Which biaxial strain in the (001) plane gives Sc2HfGeO7 (Cm) a mean nearest-neighbour distance of 1.8724 Å, within 0.0006 Å? Runs with PET-MAD-S 1.6 in UPET settle it. The search is limited to -1, 0, +1 and +2 %, as runs at other settings are not possible.

The search starts at 0 %, with a result of 1.8765 Å.
-1 % comes next, because stretching a crystal usually moves its atoms apart and the value so far is too high. It gives 1.8727 Å.
The result lies within the tolerance, so no further run is needed.